Here we search for the strain along [001] under uniaxial stress that gives HfCl4 (P2/c) a band gap of 3.956 eV, to within 0.004 eV. The calculations are done with PBE+D3(BJ), using GPAW. We cannot choose any setting we like here. The only ones we can run are -3, -2, -1 and 0 %.

Our first calculation is at −3 %, and the result is 4.024 eV.

With −2 %, the next run gives 3.978 eV. We chose this setting because the first run, made at one end of the range, gave a value that was too high, which leaves only the settings on one side.

That step helped, but the target is still ahead. We continue in the same direction to −1 %, which gives 3.957 eV.

Because this is within the tolerance, the search is finished after three runs.